# Biaxial strain in the (001) plane as a route to a target mean nearest-neighbour distance in HfTiW2O8 (Cmm2)

At which biaxial strain in the (001) plane does the mean nearest-neighbour distance of HfTiW2O8 (Cmm2) reach 1.9841 Å, within 0.0010 Å? Calculations with PET-OMAD-S in UPET 0.3.1 answer this. Runs could be performed at -1.5, -0.75, 0, +0.75 and +1.5 % and at no other settings.

The search begins at -0.75 %, which gives 1.9661 Å. The value so far was too low. Since stretching a crystal usually moves its atoms apart, the next run moved to 0 %, which gave 1.9718 Å. The last two runs, joined by a straight line, point to about +1.62 %. The closest available setting, +1.5 %, gives 1.9846 Å. Since this is within the tolerance of the target value, the search was complete after three runs.

All of the runs just described appear in the table below, arranged in the order they were performed.

\begin{tabular}{lr}
\hline
strain (\%) & mean nearest-neighbour distance (Å) \\
\hline
-0.75 & 1.9661 \\
0 & 1.9718 \\
1.5 & 1.9846 \\
\hline
\end{tabular}